Determination of the biaxial strain in the (110) plane at which BaSrTi2O6 (P4mm) attains a prescribed density

Runs at different values of the biaxial strain in the (110) plane were performed with PET-OMAD-S in UPET in order to bring the density of BaSrTi2O6 (P4mm) to 5.808 g/cm³, within 0.020 g/cm³. The set of settings for which runs are possible is limited to -2, -1, 0, +1 and +2 %.

Starting at -1 %, the calculation yields 5.737 g/cm³. It is known that stretching a crystal usually lowers its density. With the value so far too low, -2 % was therefore calculated next, giving 5.821 g/cm³. The target value, 5.808 g/cm³, is thus reached within the tolerance, and the search was stopped. An interpolation between the runs places the exact value of 5.808 g/cm³ at about -1.85 %.